To find where the minimum direct gap of Mg2ZnO3 (P-3m1) comes to 3.52 eV, within 0.01 eV, we vary the biaxial strain in the (0001) plane and calculate each setting with LDA in VASP. Each candidate setting must come from this list: -1.2, 0, +1.2 and +2.4 %.

The first run, at +1.2 %, gives 3.34 eV.

The value falls short, but a single point gives no direction. A second run at +2.4 % yields 3.25 eV.

A straight line through the last two runs reaches the target at about -1.2 %. The nearest available setting is -1.2 %, and it gives 3.52 eV.

That meets the target of 3.52 eV within the tolerance, so no further runs are needed.